This part of the report searches 12 crystals of space group Cm for one with a minimum optical phonon frequency of 51.44 cm⁻¹, within 1.00 cm⁻¹, and the minimum optical phonon frequency of each candidate is calculated in turn with SevenNet-l3i5 in SevenNet 0.13.0. Earlier calculations provide the bulk modulus of all the candidates, and these values are collected in the following table.

| candidate | bulk modulus (GPa) |
|---|---|
| Al2In4As3N3 | 65.4 |
| LuAlGa2O6 | 140.8 |
| Ga4InSb5 | 26.8 |
| Sc3InO6 | 142.8 |
| La2SiGeO7 | 107.0 |
| SnSiO3 | 41.8 |
| Cr3WMo2N6 | 267.3 |
| GaNiAgPd | 130.4 |
| Al3SbAs2 | 59.9 |
| ZnCdSn2O6 | 56.2 |
| Ta2Nb4S15 | 36.7 |
| HfZnO3 | 90.6 |

Earlier results for crystals of space group Cm show that those with a higher bulk modulus mostly also have a higher minimum optical phonon frequency, and this trend was used to guide the choice of candidates. The first calculation was done for Ta2Nb4S15, and the result is 40.56 cm⁻¹. Because the last result is too low, La2SiGeO7 was taken next, as its bulk modulus of 107.0 GPa is higher, and the calculation gives 58.91 cm⁻¹. From a linear estimate based on the last two results, the target lies at a bulk modulus of about 78.4 GPa. I therefore chose HfZnO3, the nearest remaining candidate with 90.6 GPa, which gives 59.13 cm⁻¹. This does not fit the rule of thumb, since the result for HfZnO3 is further from the target, which means that more than the bulk modulus is involved, and the search continues. Because the last result is too high, SnSiO3 was taken next, as its bulk modulus of 41.8 GPa is lower, and the calculation gives 50.95 cm⁻¹. This value is sufficiently close to the target, so this crystal is the one the search was aiming for.